We looked for a crystal among 10 crystals that contain silicon whose band gap is 5.6 eV, with a tolerance of 0.1 eV. Each candidate was calculated in turn with PW91 in GPAW. All crystal structures come from an earlier relaxation with LDA. The table below lists the mean atomic mass of each candidate, which we already know.

| candidate | structure | mean atomic mass (u) |
|---|---|---|
| Ge2SiN4 | Pm | 32.77 |
| Hf2SiN4 | Pm | 63.01 |
| Si3Ge3C2 | P3m1 | 40.77 |
| Si4GeC | Imm2 | 32.83 |
| WMoSi4 | P4/mmm | 65.36 |
| SiGeO4 | P-42_1m | 27.45 |
| CaMgSi2O6 | C2/c | 21.65 |
| Si3Pb3C2 | P3m1 | 91.23 |
| Sc2ZnSiO6 | I4/m | 27.94 |
| SiPbO4 | Pmn2_1 | 49.88 |

Earlier results for crystals that contain silicon show that those with a higher mean atomic mass mostly have a smaller band gap. We used this to guide which candidate to try.

We started with SiPbO4, which gives 0.5 eV.

This is lower than we want, so we went to CaMgSi2O6, whose mean atomic mass of 21.65 u is lower. We get 5.5 eV.

This matches 5.6 eV within the tolerance, so the search is over.